Using PBE in VASP 6.6.1, we look for the biaxial strain in the (111) plane at which the minimum optical phonon frequency of AlCuRu (half-Heusler) equals 205.0 cm⁻¹ to within 0.5 cm⁻¹. Keep in mind that calculations can be run only at -3, -1.5, 0, +1.5 and +3 %, so the answer has to be one of these settings.

The first run, at 0 %, gives 207.7 cm⁻¹. Too high so far. We need a second point to see the trend, and a run at -3 % gives 212.7 cm⁻¹.

A straight line through the last two runs reaches the target at about +1.6 %. The nearest available setting is +1.5 %, which gives 204.9 cm⁻¹. This meets the target of 205.0 cm⁻¹ within the tolerance, so no further runs are needed.

The following table gathers the runs described so far, in the sequence in which they were made.

```
strain (%)  min. optical phonon at Γ (cm⁻¹)
0                                     207.7
-3                                    212.7
1.5                                   204.9
```